Which of 9 crystals that contain zirconium has an elastic constant C33 of 117.86 GPa, within 8.00 GPa? The elastic constant C33 is calculated for one candidate at a time, with MACE-MPA-0 in MACE.

Earlier calculations give the volume per atom of each candidate. The table lists these values.

```
candidate    structure  volume per atom (Å³)
ZrTiO4            R-3m                10.433
Ca2ZrTiO6       P4/mmm                13.068
ZrTaZnPd          P4mm                17.350
ZrHf2CN2        I4/mmm                12.017
La4ZrHf2O12        R-3                13.899
ZrMoCN             R3m                11.325
ZrNbO4            R-3m                10.995
Zr6InCoSb        P-62m                21.347
BaZrO2             R3m                19.870
```

Earlier results for crystals that contain zirconium show a trend. Those with a larger volume per atom mostly have a lower elastic constant C33. We use this to guide the choice. The first candidate is ZrTiO4. Its elastic constant C33 comes out at 282.92 GPa. Too high. A crystal with a larger volume per atom is next. ZrTaZnPd has 17.350 Å³ and gives 147.56 GPa. The last two results, on a straight line, put the target near 18.868 Å³ in volume per atom. The nearest remaining candidate, BaZrO2 (19.870 Å³), gives 117.22 GPa. The result is close enough to the target of 117.86 GPa. This crystal is the answer, found after three runs.